## Crystals of three elements: screening by density

Goal: which of 12 crystals of three elements has a density of 5.24 g/cm³, within 0.40 g/cm³? Density calculated one candidate at a time, with BLYP in SIESTA.

Mean atomic mass is already known for every candidate. Listed below.

```
candidate	structure	mean atomic mass (u)
HfTiO4	I4_1/amd	48.4
ZrV2H4	I4_1/a	28.2
YTaO4	P2/c	55.6
ZrHfN2	P4/mmm	74.4
TaWC2	P-6m2	97.2
Ta6CN2	P312	125.1
Sr2ZrO4	I4/mmm	47.2
ZrTiO4	P-4m2	33.8
ZrHfO4	P2_1/c	55.6
HfSi2O6	C222	36.7
Lu3InC	Pm-3m	130.3
ScInN2	Cm	46.9
```

Among crystals of three elements, earlier results link a higher mean atomic mass to a higher density in most cases. The choice follows this. Run 1 is ZrHfN2. Its density comes out at 9.97 g/cm³. Over target, so lower mean atomic mass next. Candidate ZrV2H4, mean atomic mass 28.2 u. Result: 5.36 g/cm³. This crystal is the one we wanted. Search done after two runs.